## A screen of crystals that contain zinc for a target band gap

The question here is which of 10 crystals that contain zinc has a band gap of 0.851 eV to within 0.080 eV. We calculate the band gap candidate by candidate with PBEsol, using GPAW 26.7.0. Structural relaxation was carried out separately, with PBE, ahead of these calculations.

The mean atomic mass is already known for every candidate and is listed below.

| candidate | structure | mean atomic mass (u) |
|---|---|---|
| Zn4Ge3SnO12 | Cm | 40 |
| ZnHg2Se2S | Cm | 109 |
| ZrTiZn2O6 | C2/m | 37 |
| ZnSe | zinc blende | 72 |
| ScZn2CuSe4 | I-42m | 69 |
| Zn2SnSbP | P4mm | 80 |
| HfZn2 | cubic Laves | 103 |
| ZnCd2Te2S | P3m1 | 96 |
| Zn3CdO4 | Cm | 47 |
| Zn3Te2S | P-3m1 | 81 |

Earlier work on crystals that contain zinc shows that their mean atomic mass and band gap mostly move in opposite directions: a higher mean atomic mass tends to mean a smaller band gap. This informs our choice.

The first candidate is ZrTiZn2O6, with a band gap of 2.161 eV.

To bring the result down, we pick a crystal with a higher mean atomic mass, namely ZnSe (72 u), and obtain 1.051 eV.

From a linear estimate based on the last two results, the target corresponds to a mean atomic mass near 78 u. The closest remaining candidate is Zn2SnSbP (80 u), which yields 0.000 eV.

Our results, together with the rule that guided the search, narrow the mean atomic mass of the wanted crystal to a window from 72 u to 80 u. No untried candidate lies in that window, so the search ends here after three runs. The closest result was 1.051 eV for ZnSe.